# Search among crystals of space group Pm-3m for a given shear modulus

The 12 crystals of space group Pm-3m considered here are calculated one at a time with PBE in SIESTA 5.4.2, until one gives a shear modulus of 85.77 GPa within 4.00 GPa.

The table below lists the mean nearest-neighbour distance for each candidate, taken from earlier calculations.

```
candidate  mean nearest-neighbour distance (Å)
CsK3Cl4                                   3.30
Sc3InN4                                   2.29
Mg3GaP                                    2.66
Li4IBr3                                   2.83
Ba4SeS3                                   3.26
BaCd3S4                                   2.91
Sc3InC                                    2.47
Sc3TlC                                    2.47
Na4H3F                                    2.40
Hf4CN3                                    2.29
La3AlN                                    2.77
Sc3SnN                                    2.42
```

Earlier results for crystals of space group Pm-3m show that those with a larger mean nearest-neighbour distance mostly have a lower shear modulus. This guides the choice of candidate. The first calculation, for BaCd3S4, yields 25.71 GPa. The result falls short of the target. The next candidate is therefore Sc3InC, whose mean nearest-neighbour distance is smaller at 2.47 Å, and it yields 81.93 GPa. That result is within the tolerance, and this crystal is therefore the one sought.